Matching a mean nearest-neighbour distance specification within crystals that contain zinc

To find which of 8 crystals that contain zinc reaches a mean nearest-neighbour distance of 2.50 Å (within 0.04 Å), candidates were run one by one with vdW-DF-cx in Quantum ESPRESSO.

Listed below is the mean atomic mass of each candidate, known in advance.

```
candidate,structure,mean atomic mass (u)
ZnSiN2,R3m,30
ZnSO4,F-43m,27
HgZnTe2,P3m1,130
ZnPtF6,R-3,47
MgZnSe2,R3m,62
ZnS,P6_3mc,49
ZnGeN2,R3m,42
MgZnSe2,R-3m,62
```

For crystals that contain zinc, earlier results link a higher mean atomic mass to a larger mean nearest-neighbour distance in most cases. The choice of candidates follows that trend.

A first calculation for ZnSiN2 returns 1.78 Å.

Since the result falls short, MgZnSe2 (R3m) is chosen for its higher mean atomic mass of 62 u. Result: 2.48 Å.

That matches the target of 2.50 Å, and the search ends after two runs.